### Finding the share of S replaced by Te that gives WMoS4 (single layer) a chosen lattice parameter a

Using Stillinger-Weber in LAMMPS, we search for the share of S replaced by Te at which the lattice parameter a of WMoS4 (single layer) comes to 3.364 Å, allowing a deviation of 0.020 Å. The calculations cover only the settings 0, 25, 50, 75 and 100 %.

We begin at 0 % and obtain 3.123 Å.
The search begins at one end of the available settings. The result lies below the target, which points the search inward. The run with 25 % follows and gives 3.231 Å.
A linear estimate from the last two runs places the target near 56 %. We run at 50 %, the closest available setting, and obtain 3.358 Å.
The result is close enough to the target of 3.364 Å, so no further run is needed.